Selection from crystals of space group P-4m2 by Debye temperature

A crystal with a Debye temperature of 220 K, within 10 K, was sought among 10 crystals of space group P-4m2. The Debye temperature was calculated for one candidate after another with PBE in SIESTA. The candidates are listed below together with their mean atomic mass, known from before.

```
candidate  mean atomic mass (u)
In2PN                     68.66
Cd2SeS                    83.96
GaAlP2                    39.66
CdHgS2                    94.28
GaAlSb2                   85.06
AlInP2                    50.94
GaAlAs2                   61.64
Ga2AsP                    61.34
GaAlN2                    31.18
HgCdTe2                  142.05
```

The candidates were chosen with the help of earlier results for crystals of space group P-4m2, in which a higher mean atomic mass mostly goes together with a lower Debye temperature.

The first candidate taken was AlInP2, and its Debye temperature came out as 375 K.

To bring the result down, Cd2SeS was taken next, as its mean atomic mass of 83.96 u is higher. It gave 191 K.

To bring the result up, In2PN was taken next, as its mean atomic mass of 68.66 u is lower. It gave 306 K.

The search has been stopped without a match. From the results so far and the rule that guided the search, the wanted crystal should have a mean atomic mass between 68.66 u and 83.96 u, but none of the untried candidates falls in that range. The closest result was that of Cd2SeS, with 191 K.